# The strain along [110] under uniaxial stress at which ZnO (zinc blende) reaches the target phonon-limited electron mobility at 300 K along the stress

The aim is to find the strain along [110] under uniaxial stress at which ZnO (zinc blende) has a phonon-limited electron mobility at 300 K along the stress of 306 cm²/(V s), to within 2 cm²/(V s). Each run uses PBEsol in Quantum ESPRESSO. For the mobility, the bands were fitted to HSE06 in VASP, and the electron–phonon couplings come from a GGA in Quantum ESPRESSO. Results can be obtained at -2.4, -1.2, 0, +1.2 and +2.4 %, but not at intermediate settings.

Run one is made at 0 % and gives 312 cm²/(V s).

The result lies above the target. To learn which way to move, a second run is made at -1.2 %. It gives 307 cm²/(V s).

With the target at 306 cm²/(V s), the result falls within the tolerance. The search therefore stops.